**Crystals that contain silicon: selection by maximum zone-centre phonon frequency without LO shift**

Question: which of 13 crystals that contain silicon has a maximum zone-centre phonon frequency without LO shift of 296.9 cm⁻¹, within 5.0 cm⁻¹? The maximum zone-centre phonon frequency without LO shift is calculated with MACE-MPA-0 in MACE, one candidate at a time. For each candidate, the mean nearest-neighbour distance from earlier calculations is as follows.

| candidate | structure | mean nearest-neighbour distance (Å) |
|---|---|---|
| TaWSiC | C2/m | 2.24 |
| HfPtSi | half-Heusler | 2.64 |
| Co3PtSiS2 | R-3m | 2.28 |
| NiPdSi2 | Pm | 2.35 |
| Ti2CoNiSi2 | Amm2 | 2.41 |
| TaSi3Ge4 | P-4m2 | 2.42 |
| Zn2SiGeSb4 | Pc | 2.63 |
| Co7SiGe | P3m1 | 2.37 |
| TaNiSi4 | R-3m | 2.36 |
| Pt6SiGe2 | P-62m | 2.50 |
| Ti2SiC | Pmm2 | 2.28 |
| TaNbSi4 | P2 | 2.59 |
| LaGdSi4 | I-4m2 | 2.61 |

The selection uses a trend seen in earlier results for crystals that contain silicon: a larger mean nearest-neighbour distance mostly comes with a lower maximum zone-centre phonon frequency without LO shift.

1. TaSi3Ge4 is taken first. Result: 327.8 cm⁻¹.
2. This is too high, so a crystal with a larger mean nearest-neighbour distance is next: Pt6SiGe2, with a mean nearest-neighbour distance of 2.50 Å. It gives 296.2 cm⁻¹.

This is within the tolerance of the target, so this crystal is the one sought.